**Search over share of Sn replaced by Zr for a target density of SnO2 (P4_2/nmc)**

The aim is to find the share of Sn replaced by Zr at which SnO2 (P4_2/nmc) has a density of 6.3 g/cm³, within 0.1 g/cm³. Each run is a MACE-MPA-0 calculation in MACE. No settings other than 0, 25, 50, 75 and 100 % can be run.

The first run, at 25 %, gives 6.7 g/cm³. Since one run cannot show the direction, and the value is above the target, the next run is at 50 %. It yields 6.3 g/cm³. That meets the target of 6.3 g/cm³. Search complete.